Among 9 crystals of two elements, we seek one with a maximum zone-centre phonon frequency without LO shift of 757.42 cm⁻¹ ± 30.00 cm⁻¹, computing candidates in turn with PBE using CP2K. From earlier calculations, the candidates have the following mean nearest-neighbour distances:

| candidate | structure | mean nearest-neighbour distance (Å) |
|---|---|---|
| Nb2Se5 | Cmmm | 2.52 |
| GeO2 | P3_221 | 1.77 |
| ZnAl | WC type | 2.81 |
| TaMo3 | Cu3Au type | 2.87 |
| Pt2Si | I4/mmm | 2.49 |
| RuB2 | Pmmn | 1.93 |
| YC2 | I4/mmm | 1.68 |
| ZrSe2 | I-42d | 2.55 |
| Ni2Ge3 | P-3m1 | 2.50 |

For crystals of two elements, earlier results link a larger mean nearest-neighbour distance mostly to a lower maximum zone-centre phonon frequency without LO shift. This guides the selection. First, YC2 is calculated: 1637.88 cm⁻¹. The value is too high. Pt2Si, with a larger mean nearest-neighbour distance (2.49 Å), gives 331.05 cm⁻¹. To raise the result, the next candidate has a smaller mean nearest-neighbour distance: RuB2 at 1.93 Å, yielding 817.45 cm⁻¹. No untried candidate has a mean nearest-neighbour distance between 1.93 Å and 2.49 Å, the interval implied by the results so far and by the rule guiding the search. The search therefore ends without a match. The closest result is 817.45 cm⁻¹, for RuB2.